**Screening crystals of space group P3m1 that contain carbon by formation energy**

In this exercise, the formation energy of 11 crystals of space group P3m1 that contain carbon is calculated one at a time with PBE in Quantum ESPRESSO until one comes within 0.05 eV/atom of −0.23 eV/atom. The table below lists the volume per atom of every candidate, taken from earlier calculations.

```
candidate	volume per atom (Å³)
SiSnC2	13.42
Si5GeC6	10.77
Si5C	16.98
Ti2Mo2CN3	10.09
WGeC2	12.75
WMoCO	12.28
HfCrWC3	10.58
VMoC	11.75
WSnC2	14.84
WSiC2	11.78
GePb2C	25.88
```

Among crystals of space group P3m1 that contain carbon, earlier results show that a larger volume per atom mostly goes with a higher formation energy. We use this to choose the next candidate.

1. As a first candidate, WGeC2 gives 0.58 eV/atom.
2. With the value above the target, Ti2Mo2CN3 is chosen for its smaller volume per atom of 10.09 Å³. It yields −0.74 eV/atom.
3. From a linear estimate based on the last two results, the target lies near a volume per atom of 11.12 Å³. We take Si5GeC6 (10.77 Å³) and get −0.15 eV/atom.
4. The result is too high, so the search moves to a smaller volume per atom. For HfCrWC3, with 10.58 Å³, the value is −0.24 eV/atom.

This crystal matches the target of −0.23 eV/atom within the tolerance, so it is the one we were looking for.